The task is to find the biaxial strain in the (001) plane at which LaAl2BiO6 (P4_2/mcm) has a mean nearest-neighbour distance of 1.9982 Å, within 0.0010 Å, using r2SCAN in VASP. The choice is limited to -3, -2, -1 and 0 %, since runs are possible only there.

The search starts at 0 %, which gives 2.0203 Å.

The value so far is too high. Since stretching a crystal usually moves its atoms apart, the next setting is −1 %, which gives 2.0124 Å.

Through the last two results, a straight line meets the target at about −2.8 %, so the next run is at −3 %. It gives 1.9977 Å.

That is close enough to 1.9982 Å. The search needed three runs in all.